For WMoO6 (Imma), we search for the pressure that gives a lattice parameter c of 7.9139 Å within 0.0080 Å, calculating each setting with rev-vdW-DF2 in CP2K 2026.2. Keep in mind that calculations are available only at 0, 1.5, 3 and 4.5 GPa, so the answer has to be one of these settings.

The calculation at 0 GPa comes out at 8.0304 Å. So far the result is too high. Recall that pressure usually shortens the lattice parameters. Following that, we try 1.5 GPa next and obtain 7.9635 Å. A linear estimate from the last two points puts the target near 2.6 GPa. We take the closest setting, 3 GPa, and obtain 7.9103 Å. This is within the tolerance, so the search stops here.